Goal: a band gap of 0.55 eV for La2HSe2I (Pmm2), within 0.01 eV, by varying the biaxial strain in the (100) plane. All runs use r2SCAN in VASP. Structure relaxation was done separately, with PBEsol. Only the settings -1, 0, +1 and +2 % are available for runs.

The first run, at 0 %, gives 0.42 eV.

To find the direction from a result that is too low, a second run is made at +2 %, giving 0.54 eV. The result lies within the tolerance of the target, and the search stops after two runs.